### Tuning the band gap of InBrO (Pmmn) by strain along [010] under uniaxial stress

At which strain along [010] under uniaxial stress does InBrO (Pmmn) reach a band gap of 1.93 eV, within 0.01 eV? We determine this by PBE+D3(BJ) calculations with VASP. For this question, only the settings 0, +1.5, +3 and +4.5 % are open to us in the runs.

We start at 0 % and obtain 2.06 eV. Because the opening run was made at an extreme setting and already gave a value that is too high, the search can only move in one direction. We continue with +1.5 %, which yields 1.99 eV.

A straight line through the last two runs reaches the target at about +2.8 %. The nearest available setting is +3 %, which gives 1.93 eV. Since this value is within the tolerance, we stop here, after three runs.

Below, the runs described in this section are listed in the order in which they were done.

| strain (%) | band gap (eV) |
|---|---|
| 0 | 2.06 |
| 1.5 | 1.99 |
| 3 | 1.93 |